The aim is to find, among 12 crystals that contain arsenic, one with a band gap of 3.526 eV, within 0.090 eV. Candidates are calculated one by one with HSE06@PBE in GPAW 26.7.0. The crystal structures were relaxed beforehand with PBE. The table lists the known mean atomic mass of each candidate.

| candidate | mean atomic mass (u) |
|---|---|
| PbAs2S4 (Pnma) | 69 |
| CsBa2AsBr2 (P-6m2) | 107 |
| Al7As6P (Imm2) | 48 |
| Al3Sb2As (I-4m2) | 67 |
| SbAsO5 (C2/c) | 40 |
| Al4In3As6P (Cm) | 67 |
| Mg2As2O7 (C2/m) | 28 |
| AlGa2As3 (R3) | 65 |
| Al3Ga3AsP5 (Pmm2) | 43 |
| Ga4AsP3 (Cm) | 56 |
| Ga6AsP5 (Cm) | 54 |
| TaAg2AsO6 (R-3) | 57 |

Earlier results for crystals that contain arsenic show that a higher mean atomic mass mostly goes with a smaller band gap. This guides the choice.

For Ga6AsP5, the first candidate, the band gap comes out as 1.278 eV. A lower mean atomic mass should raise the result, so Mg2As2O7 (28 u) follows and gives 4.928 eV. The last two results, joined by a straight line, place the target at a mean atomic mass of about 38 u. SbAsO5, at 40 u, is nearest and gives 3.505 eV. This crystal is the one sought, and the search ends.